Target: a transverse speed of sound of 5.29 km/s for TiAl3 (I4/mmm), within 0.01 km/s, set by pressure. Runs use PBEsol in VASP. Calculations are available only at 0, 1.5, 3 and 6 GPa.

The search begins at 0 GPa, giving 5.18 km/s. Since the first run, at an extreme setting, came out too low, only the settings on one side remain. Setting 1.5 GPa follows and gives 5.23 km/s. A linear estimate from the last two runs puts the target near 3.3 GPa. The closest setting available is 3 GPa, which gives 5.29 km/s. The result is within the tolerance, so the search stops here, after three runs.